We sought the biaxial strain in the (001) plane at which the mean nearest-neighbour distance of AlP (zinc blende) reaches 2.3506 Å, within 0.0008 Å, using LDA calculations in GPAW 26.7.0. Only the settings -1, -0.5, 0, +0.5 and +1 % are accessible in the present set of runs.

Starting from 0 %, we obtain 2.3543 Å. At this stage the result was too high. It is known that stretching a crystal usually moves its atoms apart, so -0.5 % was chosen next, giving 2.3506 Å. Since this result is within the tolerance, no further runs were needed. In total, the search took two runs.